This memo tracks a search: for In (fcc), what volume per atom brings the pressure to -0.7 GPa within 0.2 GPa? Each run uses BLYP in the unnamed code. Keep in mind that the calculations can only be done at 27.35, 28.594, 29.837, 31.08, 32.323, 33.566 and 34.81 Å³.

The first run, at 27.35 Å³, gives 4.0 GPa. So far the result is too high. We know that a smaller volume means a higher pressure, so that points to 31.08 Å³ as the next setting. It gives 0.0 GPa. The last step went the right way but not far enough, so we go further, to 32.323 Å³. It gives -0.8 GPa. That is inside the tolerance, so the search stops here after three runs. Exactly -0.7 GPa would fall at about 32.17 Å³, going by interpolation between the runs.

The table below lists every run from this memo in the order it was carried out.

```
volume per atom (Å³),pressure (GPa)
27.35,4.0
31.08,0.0
32.323,-0.8
```